The task is to find, among 10 crystals of space group R-3m, a crystal whose effective hole mass is 1.296 mₑ, to within 0.070 mₑ. Each candidate is calculated in turn with PBEsol in VASP 6.6.1. We begin with what is already known. Earlier calculations provide the band gap for every candidate, and these values are collected here.

```
candidate  band gap (eV)
Mg3ZnSe4            0.83
Zr2HfTiO8           1.96
BaCaC2O6            4.18
Li4ZnP2             0.73
KYO2                3.97
MnO                 0.89
ScSb5O12            3.00
NaN3                4.00
NaLuS2              2.08
RbScSe2             1.26
```

Since earlier results for crystals of space group R-3m show that a larger band gap mostly goes with a larger effective hole mass, we can use the band gap to guide the choice.

For the first candidate, RbScSe2, the effective hole mass is 0.363 mₑ.

Below the target: a larger band gap is needed, and ScSb5O12, at 3.00 eV, gives 1.311 mₑ.

That is close enough to 1.296 mₑ, and the search ends with this crystal.